**Strain along [010] under uniaxial stress required for a given density of Al2Ga3InN6 (Cm)**

For Al2Ga3InN6 (Cm), the strain along [010] under uniaxial stress is varied until the calculated density equals 5.25 g/cm³ within 0.01 g/cm³. All runs use PBE in the unnamed code. Only the following settings can be evaluated: -1, 0, +1 and +2 %.

An initial run is made at 0 % and gives 5.31 g/cm³. At this stage the result is too high. It is known that stretching a crystal usually lowers its density. The search therefore moves to +1 %, where the value is 5.29 g/cm³. The last step went in the right direction but not far enough. The next run, at +2 %, gives 5.26 g/cm³. This meets the tolerance, and the search is complete after three runs.

The following table records all runs described above, in chronological order.

```
strain (%),density (g/cm³)
0,5.31
1,5.29
2,5.26
```